Which biaxial strain in the (001) plane gives NiF2 (P4_2/mnm) a volume per atom of 10.92 Å³, within 0.02 Å³? Calculations with r2SCAN in VASP 6.6.1 settle this. We pick the answer from -1.6, -0.8, 0, +0.8 and +1.6 %, because those are the only settings we can run.

At 0 %, the first calculation yields 11.01 Å³. With the value too high, we turn to −0.8 %, because stretching a crystal usually gives it more volume. This run gives 10.91 Å³. The result falls within the tolerance, and we stop after two runs.